**Finding the biaxial strain in the (0001) plane that gives GaBP2 (P3m1) a chosen density**

For GaBP2 (P3m1), we look for the biaxial strain in the (0001) plane at which the density comes to 3.68 g/cm³, within 0.01 g/cm³. Each run is a calculation with SevenNet-0 in SevenNet. Calculations are available only at the following settings: -1, 0, +1 and +2 %.

The search begins at 0 %, where the result is 3.78 g/cm³. The value so far is too high. Since stretching a crystal usually lowers its density, the next setting should lie on the side this indicates, so we try +1 %. It gives 3.73 g/cm³. From a straight line through the two most recent results, the target lies at about +2.0 %. So the next run is at +2 %, the nearest available setting. It gives 3.68 g/cm³. This is within the tolerance of the target, so the search ends here.